# Screening crystals that contain magnesium for a given bulk modulus

The aim is to find, among 15 crystals that contain magnesium, a crystal whose bulk modulus is 105 GPa to within 5 GPa. The bulk modulus was computed with PBEsol in the unnamed plane-wave code, one candidate at a time. Earlier calculations give the volume per atom of every candidate. These values are collected in the table below.

| candidate | volume per atom (Å³) |
|---|---|
| Mg2BrCl3 (P-6m2) | 26.51 |
| Mg3ZnCd2Te6 (P31m) | 32.65 |
| Mg2PtSn (P6_3/mmc) | 19.33 |
| MgZnCd2S4 (Pm) | 22.74 |
| CaMg2 (P6_3/mmc) | 27.61 |
| CaMg2N2 (P-3m1) | 13.00 |
| MgZn5Se6 (Pmm2) | 22.96 |
| Mg4Te3S (Cm) | 30.26 |
| MgZn2C3N6 (C2/m) | 10.60 |
| Mg2SiGeN4 (P2_1) | 11.20 |
| MgZn4S2O3 (Cm) | 14.46 |
| MgGa2Te3Se (P1) | 29.82 |
| MgTiO3 (C2/m) | 10.41 |
| MgCdO2 (R-3m) | 11.15 |
| Mg2Zn2SeS3 (P3m1) | 21.65 |

For crystals that contain magnesium, earlier results indicate that the bulk modulus is mostly lower where the volume per atom is larger. The choice of candidates follows this trend.

1. Starting with MgGa2Te3Se, we obtain a bulk modulus of 30 GPa.
2. The result falls short of the target, which points to a crystal with a smaller volume per atom. For Mg2PtSn, with 19.33 Å³, the value is 92 GPa.
3. This is below the target, so we turned to MgZn4S2O3, whose volume per atom of 14.46 Å³ is smaller. Its result is 105 GPa.

That matches the target of 105 GPa, so this is the crystal sought, found after three runs.